The search covers 12 point defects in crystals that contain oxygen, and ends when a candidate with a change in volume per atom of 3.3 %, within 0.4 %, is found. Each HISS calculation is done in the unnamed code. Earlier calculations give the following distance to the site's neighbours for the candidates:

| candidate | crystal structure | defect | mean distance to neighbours (Å) |
|---|---|---|---|
| NbGaO4 | P2/c | Mo-doped, cell of 48 atoms | 1.9608 |
| CaSiO3 | cubic perovskite | Bi-doped, cell of 40 atoms | 2.0282 |
| HfO2 | P4_2/nmc | 6.25% Co | 1.7928 |
| CdO | rock salt | S-doped, cell of 32 atoms | 2.5100 |
| IrO2 | rutile | 25% Se | 1.8235 |
| YAlO3 | Pnma | 4.17% P | 2.2055 |
| HfSiO4 | I4_1/amd | W-doped, cell of 48 atoms | 1.8617 |
| CaTiGeO5 | C2/c | P-doped, cell of 32 atoms | 2.1544 |
| ZrO2 | P2_1/c | 12.5% Ru | 2.1335 |
| SrSnO3 | Imma | 4.17% S | 2.3478 |
| Sr2RuO4 | I4/mmm | 25% Cl | 2.4838 |
| Ti2O3 | R-3c | 16.7% F | 2.2669 |

For point defects in crystals that contain oxygen, previous results suggest that the change in volume per atom is mostly larger when the distance to the site's neighbours is larger, and the candidates are chosen with this in mind.

1. The first calculation, for ZrO2 with 12.5% Ru, gives a change in volume per atom of −1.0 %.
2. The result falls short of the target, so a crystal with a larger distance to the site's neighbours is needed. Ti2O3 with 16.7% F, with 2.2669 Å, gives 1.4 %.
3. A straight line through the last two results puts the target at a distance to the site's neighbours of about 2.3725 Å. Of the candidates left, SrSnO3 with 4.17% S comes nearest (2.3478 Å), and it gives 3.2 %.

This is the crystal that matches 3.3 %, so the search finishes here.